### Screening films with (100) faces that contain arsenic for a target ionisation energy

This entry follows a search through 16 films with (100) faces that contain arsenic for an ionisation energy of 4.577 eV, within 0.070 eV. Each candidate is calculated in turn with PBEsol, using VASP.

Earlier calculations give the mean nearest-neighbour distance of each candidate, listed below.

| candidate | crystal structure | film | mean nearest-neighbour distance (Å) |
|---|---|---|---|
| AlGa2AsP2(100) | I-4m2 | 5.9 Å | 2.364 |
| GaInAs2(100) | – | 12 Å, As at the surface | 2.485 |
| In5Sb2As3(100) | I-4m2 | 6.7 Å | 2.696 |
| Zr4As4C(100) | I4/mmm | 9.3 Å | 2.451 |
| In5SbAs2P2(100) | I-4m2 | 4.3 Å | 2.555 |
| Al3Ga2As3P2(100) | Imm2 | 7.9 Å | 2.388 |
| Al2Ga2InAs5(100) | I-4m2 | 8.1 Å | 2.460 |
| In5As4P(100) | I-4m2 | 4.3 Å | 2.562 |
| Ga5As2P3(100) | C2 | 17.5 Å | 2.395 |
| In5As2P3(100) | I-4m2 | 4.2 Å | 2.513 |
| Al2Ga2In2Sb3As3(100) | – | 8 Å, Sb at the surface | 2.518 |
| BaCdAsF(100) | P4/nmm | 8.8 Å | 2.597 |
| BaZnAsF(100) | P4/nmm | 4.2 Å | 2.484 |
| CuAsS(100) | Pnma | 11.3 Å | 2.239 |
| MgAs2O6(100) | P4_2/mnm | 6.7 Å | 1.804 |
| Sr4As2O(100) | I4/mmm | 4.8 Å | 2.711 |

Among films with (100) faces that contain arsenic, a larger mean nearest-neighbour distance has mostly gone with a lower ionisation energy in earlier results, and the search uses that as a guide.

First up is Al2Ga2InAs5(100). Its ionisation energy comes out at 5.018 eV.

Since that is too high, we pick In5SbAs2P2(100), whose mean nearest-neighbour distance is larger at 2.555 Å. Its result is 4.825 eV.

From the last two results, a straight line suggests a mean nearest-neighbour distance of roughly 2.677 Å. We try In5Sb2As3(100) (2.696 Å), the nearest remaining, and get 4.607 eV.

This crystal is the one we were after, and the search ends.